Which shear strain between [110] and [001] gives Y2CdSe4 (spinel) a minimum direct gap of 1.64 eV, to within 0.01 eV? Calculations with GLLB-SC in GPAW 26.7.0 are used to find out. The geometries used here come from an earlier relaxation with r2SCAN. Consider only 0, +0.75, +1.5 and +2.25 %, since runs at any other setting are not possible here.

A first calculation at 0 % gives 1.67 eV. At the outermost setting the value is too high. The remaining candidates all lie on one side, and the next is +1.5 %. This run gives 1.61 eV. The line through the two most recent results meets the target at roughly +0.75 %. Rounded to an available setting, this is +0.75 %, giving 1.64 eV. The tolerance is satisfied, and the search is complete.